# Finding the biaxial strain in the (10-10) plane that gives TaNbC2 (P-6m2) the wanted density

We want to find the biaxial strain in the (10-10) plane at which TaNbC2 (P-6m2) has a density of 10.50 g/cm³, within 0.02 g/cm³. The runs are done with PET-OMat-S in UPET. Keep in mind that calculations are available only at 0, +0.75, +1.5 and +2.25 %, so the answer has to be one of these settings.

A first run at +2.25 % gives 10.29 g/cm³. So far the result is too low. Recall that stretching a crystal usually lowers its density. Following that, we try +1.5 % next and obtain 10.39 g/cm³. A straight line through the last two runs reaches the target at about +0.68 %. The nearest available setting is +0.75 %, which gives 10.49 g/cm³. That is within the tolerance, which ends the search after three runs.

To close, the table shows all runs in the order in which they were made.

| strain (%) | density (g/cm³) |
|---|---|
| 2.25 | 10.29 |
| 1.5 | 10.39 |
| 0.75 | 10.49 |